Among 9 crystals of space group I4/mcm, we seek one with a basal-plane thermal expansion coefficient at 300 K of 16.68 ×10⁻⁶/K within 1.00 ×10⁻⁶/K. The basal-plane thermal expansion coefficient at 300 K is calculated for one candidate at a time with PET-OMAD-S in UPET 0.3.1. For each candidate, the bulk modulus has been determined in earlier calculations. These values are collected below.

| candidate | bulk modulus (GPa) |
|---|---|
| KInTe2 | 17.9 |
| Al2Cu | 101.3 |
| Hf2Ge | 121.7 |
| KInSe2 | 21.7 |
| Hf2Si | 125.2 |
| KHF2 | 27.9 |
| InTlTe2 | 23.7 |
| BaZrO3 | 148.4 |
| CsInSe2 | 19.4 |

As earlier results for crystals of space group I4/mcm show, candidates whose bulk modulus is higher usually have a basal-plane thermal expansion coefficient at 300 K that is smaller. The search is steered by this trend.

The search starts with Hf2Si, which gives 6.12 ×10⁻⁶/K. With the result too low, Al2Cu is selected for its lower bulk modulus (101.3 GPa). Its calculated value is 17.31 ×10⁻⁶/K. This identifies the crystal sought, and no further candidates need to be examined.